## Tuning the phonon-limited resistivity at 300 K of NbN (NiAs type) by biaxial strain in the (0001) plane

The task in this entry is to find the biaxial strain in the (0001) plane at which the phonon-limited resistivity at 300 K of NbN (NiAs type) comes to 15.64 μΩ cm, with a tolerance of 0.05 μΩ cm. I use PBEsol in the unnamed plane-wave code. The available settings are limited to -1, 0, +1 and +2 %. No other settings can be run.

I start at 0 % and obtain 14.73 μΩ cm. That is too low, and one run does not show which way to go, so I make a second run at +1 %. It gives 14.97 μΩ cm. That moved toward the target without reaching it. I continue in the same direction to +2 % and get 15.62 μΩ cm. This meets the target of 15.64 μΩ cm within the tolerance, so no further run is needed.